The density of Co8SiGe3 (P-6m2) should come to 9.32 g/cm³, within 0.01 g/cm³. The question is which pressure achieves this. Runs with r2SCAN in VASP 6.6.1 are used to find out. Only 0, 2.5, 5 and 7.5 GPa can be used. Other settings are not available for runs.

At 2.5 GPa, the first calculation gives 9.14 g/cm³. So far the result is too low. Since pressure raises the density, the search moves to 5 GPa. That run gives 9.24 g/cm³. A linear estimate from the last two runs points to about 7.0 GPa. The closest setting that can be used is 7.5 GPa. The result there is 9.32 g/cm³. This is within the tolerance. The search ends.